Debye temperature search among crystals of space group Pm

The Debye temperature of 13 crystals of space group Pm is calculated one by one with PET-OMat-S (UPET 0.3.1) until one reaches 464.88 K within 10.00 K. Listed below: candidates and mean atomic mass (known beforehand).

\begin{tabular}{lr}
\hline
candidate & mean atomic mass (u) \\
\hline
ScNbNi2 & 63.8 \\
TiAlGa2P4 & 42.3 \\
ZnCd7Te4Se2S2 & 99.0 \\
Ni2Ru2Si3Ge & 59.6 \\
AlGaPN & 35.4 \\
CoPt3Si4 & 94.6 \\
Ta2NbMoP4 & 84.3 \\
CoIr3Si4 & 93.5 \\
Hf2Nb2CN3 & 74.6 \\
CoRu3Si3Ge & 64.9 \\
Pd3Pt2IrGe3 & 124.4 \\
MnCoNi2B4 & 34.3 \\
Co2AuPdGe4 & 89.0 \\
\hline
\end{tabular}

Among crystals of space group Pm, those with a higher mean atomic mass have mostly had a lower Debye temperature in earlier results, so the search uses mean atomic mass as a guide.

Began with ScNbNi2, which gives 312.78 K. To bring the result up, MnCoNi2B4 is calculated next, with a lower mean atomic mass of 34.3 u. It gives 698.20 K. Linear estimate: mean atomic mass about 52.2 u. Closest remaining candidate Ni2Ru2Si3Ge (59.6 u): 464.32 K. Accepted as the crystal looked for. Total: three runs.